Calculations with vdW-DF-cx in SIESTA 5.4.2 were used to find at which biaxial strain in the (010) plane the maximum atomic spin moment of NbVO4 (Cmmm) came to 1.49 μB, within 0.01 μB. Relaxed structures were taken from prior PBEsol calculations. Runs were possible only at 0, +1, +2 and +3 %.

A first run was made at +3 %, giving 1.58 μB. Because the first run had already used an extreme setting and its value was too high, the search could only move in one direction. The next run used +1 %, which gave 1.50 μB. The result matched the target of 1.49 μB within the tolerance, and no further runs were made.